This page records a search for the pressure that brings the density of Co4Si3Ge (R3) to 7.72 g/cm³ (tolerance 0.01 g/cm³), using AM05 as implemented in Quantum ESPRESSO. The available settings are limited to 0, 1.5, 3 and 4.5 GPa.

The first run, at 0 GPa, gives 7.57 g/cm³. So far the value is too low. It is known that pressure raises the density. The search therefore continues with 3 GPa, and the result is 7.67 g/cm³. Fitting a straight line to the two most recent points suggests about 4.5 GPa. The closest setting that can be used is 4.5 GPa, where the result is 7.71 g/cm³. This value meets the target within the tolerance, and the search is therefore complete.